Runs with PBEsol in SIESTA 5.4.2 were carried out on HfSnO4 (I4_1/a) to find the pressure that gives an effective hole mass of 1.78 mₑ, within 0.01 mₑ. Relaxation of the crystal structures was carried out earlier with r2SCAN. Only the settings 0, 4, 8 and 12 GPa are available for the runs.

A first run was made at 0 GPa, giving 2.05 mₑ. As the value from the first run, made at the edge of the available settings, was too high, only settings on one side are left to be considered. The run with 4 GPa gives 1.96 mₑ. According to a straight line through the last two points, the target lies at about 12.0 GPa. A run at the nearest setting, 12 GPa, yielded 1.79 mₑ. This agrees with the target of 1.78 mₑ within the tolerance. The search is therefore completed, after three runs.

For reference, the runs are tabulated below in the sequence in which they were performed.

```
pressure (GPa)  hole mass (mₑ)
0                         2.05
4                         1.96
12                        1.79
```